For AgAuPdBi (R-3m), we search for the pressure that gives a mean nearest-neighbour distance of 2.897 Å within 0.006 Å. The calculations use PBE in VASP. Calculations are possible at 0, 5, 10 and 20 GPa and at no intermediate or further settings.

A first calculation at 10 GPa gives 2.859 Å. The value so far is too low. Since pressure usually brings the atoms closer together, the next run moves to 5 GPa, which gives 2.893 Å. The value falls within the tolerance, and the search concludes here.